# Biaxial strain in the plane normal to [001] as a means of setting the band gap of KTaO3 (cubic perovskite)

The question addressed here is what biaxial strain in the plane normal to [001] gives KTaO3 (cubic perovskite) a band gap of 1.95 eV, allowing a deviation of 0.01 eV. It is answered by calculations with LDA in the unnamed code. Calculations are available only at 0, +0.6, +1.2, +1.8, +2.4 and +3 %.

The first run, at 0 %, gives 2.13 eV. The value from the first run, taken at an end of the range, was too high. Since the search cannot go further in that direction, it proceeds to +1.8 %, where the value is 2.02 eV.

From a linear estimate based on the last two runs, about +2.95 % is expected to give the target. The calculation is therefore run at +3 % and returns 1.95 eV. This result is close enough to the target, within the stated tolerance, and the search ends at this point.

The following table gives all runs described above, in the order in which they were made.

```
strain (%)	band gap (eV)
0	2.13
1.8	2.02
3	1.95
```